Which of 9 crystals that contain zinc has a formation energy of −2.31 eV/atom, within 0.07 eV/atom? The formation energy is calculated with TM in VASP, one candidate at a time. Listed below is the mean nearest-neighbour distance for each candidate, taken from earlier calculations.

```
candidate,structure,mean nearest-neighbour distance (Å)
MnZn2,P4/mmm,2.5190
Zn3PbTe4,P-43m,2.7183
Zn2GaCuS4,I-42m,2.2975
Y3ZnN,Pm-3m,2.5705
VZnO3,Cmcm,1.8313
MgV2ZnO6,Amm2,1.8321
Zn3HgTe4,P-43m,2.6592
ZnHgSe2,P-4m2,2.5320
Zn2InCuS4,I-42m,2.3239
```

Among crystals that contain zinc, earlier results show that a larger mean nearest-neighbour distance mostly goes with a higher formation energy, and the choice follows this.

1. A first calculation, for Y3ZnN, returns −0.85 eV/atom.
2. With the value too high, MgV2ZnO6 is tried next for its smaller mean nearest-neighbour distance of 1.8321 Å. Result: −2.29 eV/atom.

With a result matching −2.31 eV/atom, this crystal is the one looked for. It took two runs.